Task: among 14 crystals that contain carbon, find one whose mean nearest-neighbour distance is 2.230 Å, within 0.040 Å. The mean nearest-neighbour distance comes from r2SCAN calculations in the unnamed plane-wave code, done one at a time. The table below gives the mean atomic mass of each candidate, known in advance.

| candidate | mean atomic mass (u) |
|---|---|
| SrMgC4 (Cmmm) | 26.7 |
| AgC2N3 (Cmcm) | 29.0 |
| GeSn4C3 (P-43m) | 72.9 |
| NiSnC (half-Heusler) | 63.1 |
| Ti6AlInC2 (P4/mmm) | 45.3 |
| SiC (P3m1) | 20.0 |
| Ge3SnPb3C (Amm2) | 121.3 |
| ScInC3N6 (R3c) | 25.4 |
| Ti2SnC (P6_3/mmc) | 56.6 |
| Si2CN4 (P2_1/m) | 17.7 |
| TiTaC (R3m) | 80.3 |
| ZrNb2CN2 (I4/mmm) | 52.8 |
| Si7GeC8 (R3m) | 22.8 |
| HfAlCN (R3m) | 57.9 |

Earlier results for crystals that contain carbon show that those with a higher mean atomic mass mostly have a larger mean nearest-neighbour distance. This guides the choice of the next candidate.

For a start, Si7GeC8 is taken. Its mean nearest-neighbour distance is 1.890 Å. That is too low, so the next candidate has a higher mean atomic mass: Ti6AlInC2, with 45.3 u. It gives 2.266 Å. This crystal is the one that was looked for, and the search ends after two runs.